Which of these 15 crystals of four elements has a maximum zone-centre phonon frequency without LO shift of 193 cm⁻¹, within 10 cm⁻¹? We calculate the maximum zone-centre phonon frequency without LO shift one candidate at a time with PBEsol in the unnamed plane-wave code. Earlier calculations give the volume per atom of each candidate. The table below lists them.

```
candidate	structure	volume per atom (Å³)
AlAgSiS4	I-4	21.4
ZrHfTiN3	P3m1	10.9
YSc2In2N5	R-3m	12.3
MgZr2IN3	P4/mmm	15.2
TiTaNb2N4	P4mm	10.2
Al2GaIn2P5	R3m	22.3
SrAlGaS4	P4/nbm	22.9
Ba2FeBiO6	Fm-3m	14.0
La2MnCoO6	R-3	11.3
Al5Ga3Sb4As4	Cm	26.3
ZrTi2WSi4	I-4m2	16.5
AlCuIrRu	P4mm	13.0
AlIn2Cu3O6	C2/m	12.3
YNbCd2O6	Fm-3m	13.9
GeSb2Te3Se	Imm2	30.0
```

We can use what is known for crystals of four elements. In earlier results, those with a larger volume per atom mostly had a lower maximum zone-centre phonon frequency without LO shift, so that is how we pick.

We start with AlAgSiS4: 518 cm⁻¹. Above the target, so a larger volume per atom is next: GeSb2Te3Se with 30.0 Å³. Result: 195 cm⁻¹. The search stops with this crystal, since it is the one we were looking for.